Problem: from 10 crystals of space group I4_1/a, find a crystal with a formation energy of -2.53 eV/atom (tolerance 0.08 eV/atom). The formation energy is computed with SevenNet-0 in SevenNet 0.13.0 for one candidate at a time.

The volume per atom of each candidate is known from earlier calculations and is listed below.

```
candidate  volume per atom (Å³)
BiAsO4                     13.1
HfGeO4                     10.5
NaIO4                      15.1
TiGeO4                      9.9
HfTiO4                     10.7
TaBiO4                     13.7
KIO4                       18.7
HfNbO4                     11.3
HfSnO4                     11.6
ZrGeO4                     10.8
```

For crystals of space group I4_1/a, earlier results indicate that a larger volume per atom mostly goes with a higher formation energy. The search uses this relation.

The first candidate is HfTiO4. Its formation energy comes out as -3.31 eV/atom. A candidate with a larger volume per atom should bring the value up. The next one is BiAsO4, whose volume per atom is 13.1 Å³, and it gives -1.34 eV/atom. A linear estimate places the target near a volume per atom of 11.7 Å³. The next candidate is HfSnO4 (11.6 Å³), the closest of those remaining, with a result of -2.56 eV/atom. This matches the target of -2.53 eV/atom within the tolerance. The crystal sought has been found.